## WMoSeS3 (Cm): determination of the biaxial strain in the (100) plane required for a specified mean nearest-neighbour distance

This memo sets out a search for the biaxial strain in the (100) plane giving WMoSeS3 (Cm) a mean nearest-neighbour distance of 2.4226 Å within 0.0007 Å, using PBE+D3(BJ) calculations in VASP. Only the settings -0.75, 0, +0.75 and +1.5 % are available for calculation.

At −0.75 % the result is 2.4179 Å. The result stands too low, and stretching a crystal usually moves its atoms apart. On that basis 0 % is chosen next and gives 2.4226 Å. That lies within tolerance, and no further runs are needed.